Our task is to find the pressure that brings the Young's modulus of AlRh (CsCl type) to 268.82 GPa, within 1.00 GPa. Each trial is a calculation with PET-OMAD-S, run in UPET 0.3.1. Not every setting can be computed. The runs are limited to 0, 1.5, 3 and 6 GPa.

At 0 GPa, the starting point, the value comes out as 253.34 GPa. The opening run, at one extreme of the settings, fell short of the target. Because of this, only settings on one side are left. We try 1.5 GPa next and obtain 260.81 GPa. Following the straight line through the last two runs leads to about 3.1 GPa. So the next run is at 3 GPa, which yields 268.30 GPa. This meets the target of 268.82 GPa within the tolerance. The search took three runs.

The following table sums up the runs. They are listed in the same order as they were performed.

| pressure (GPa) | Young's modulus (GPa) |
|---|---|
| 0 | 253.34 |
| 1.5 | 260.81 |
| 3 | 268.30 |